**La2AlFeO6 (P4/mmm): adjusting the pressure to reach a given density**

Using the chgnet package and CHGNet 0.3.0, we look for the pressure at which the calculated density of La2AlFeO6 (P4/mmm) equals 6.82 g/cm³, allowing a deviation of 0.03 g/cm³. The set of possible settings is fixed: runs can be made at 0, 5, 10 and 20 GPa, but not at any other value.

At 0 GPa, where we start, the calculation gives 6.50 g/cm³.

Since the value is too low and pressure raises the density, there is no need to test settings on the other side. The next run, at 10 GPa, produces 6.82 g/cm³. This lies within the tolerance of the target, so the search ends here.